## Locating a target in-plane stress for AlGaSbAs (R3m) by scanning the biaxial strain in the (10-10) plane

For AlGaSbAs (R3m), the biaxial strain in the (10-10) plane giving an in-plane stress of 1.192 GPa within 0.200 GPa is sought through PBEsol calculations in GPAW. We considered exclusively the values -2, -1, +1 and +2 %.

At +2 %, the initial calculation yields 2.352 GPa. Physical reasoning sets the next step: more stretching needs more tensile stress. As the value is too high, the search continues at +1 % and obtains 1.213 GPa. Since this matches the target of 1.192 GPa within the tolerance, no further runs are needed.